The task is to pick, from 9 crystals of space group Cm that contain oxygen, a crystal with a volume per atom of 11.412 Å³ within 0.800 Å³. We calculate the volume per atom with MACE-MPA-0 in MACE 0.3.16, one candidate at a time.

The following table gives the known mean atomic mass for every candidate.

| candidate | mean atomic mass (u) |
|---|---|
| Ba3SrCl4O2 | 67.3 |
| Zn6Al3GaO12 | 33.4 |
| Zr3Hf3N4O6 | 60.1 |
| Sc3GaO6 | 30.1 |
| Ba3SrI4O2 | 103.9 |
| Zn3Cd2O5 | 50.1 |
| Rb6AlGaO6 | 50.4 |
| Ba3SrBr4O2 | 85.1 |
| TiSiN2O | 24.0 |

For crystals of space group Cm that contain oxygen, a higher mean atomic mass mostly goes with a larger volume per atom, as earlier results show. We use this to choose among the candidates.

For Zn3Cd2O5, the first candidate, the result is 14.031 Å³.

Being above the target, this points to a lower mean atomic mass, so we try Zn6Al3GaO12 at 33.4 u. It yields 11.089 Å³.

This settles the question: Zn6Al3GaO12 gives 11.089 Å³, close enough to 11.412 Å³, after two runs.